**Finding a target formation energy among crystals that contain vanadium**

Question: which of these 15 crystals that contain vanadium reaches a formation energy of −0.3817 eV/atom, within 0.0500 eV/atom? We answer it with MACE-MPA-0 in MACE 0.3.16, one candidate per run.

Earlier calculations give the volume per atom of each candidate. The table lists them.

```
candidate,structure,volume per atom (Å³)
V3Zn8Pt,P4/mmm,14.3
VMnP2,Pmn2_1,12.7
TiTaVC,R3m,13.9
ZrVB4,Immm,9.2
VCrB4,Immm,7.6
Nb2VCN2,Immm,10.4
Nb2VCN2,I4/mmm,10.6
HfV2Si,Heusler,14.9
VZn4N4,P-43m,11.9
HfTi3VN5,Cm,9.9
VW2Si3Ge3,Cm,14.2
Hf3VCN3,Amm2,11.2
VCoNiSi3,R3m,13.5
Nb2VCN2,P-6m2,10.4
V6OsGe,Pm-3,13.4
```

Which candidate comes next? For crystals that contain vanadium, earlier results help. A larger volume per atom there mostly means a higher formation energy.

Candidate 1 is VCrB4. We get a formation energy of −0.5336 eV/atom.

The value is below the target. So the next crystal should have a larger volume per atom. HfTi3VN5 has 9.9 Å³, and it gives −1.6377 eV/atom.

The result for HfTi3VN5 moved away from the target. This goes against the rule of thumb. So the volume per atom is not all that counts. We continue the search. As the value was too low, V3Zn8Pt was taken next because of its larger volume per atom of 14.3 Å³. A value of −0.0949 eV/atom was obtained.

The linear estimate for the volume per atom is about 13.5 Å³. No crystal left matches it exactly. VCoNiSi3 comes closest with 13.5 Å³ and gives −0.3826 eV/atom.

This matches the target of −0.3817 eV/atom. The search ends here.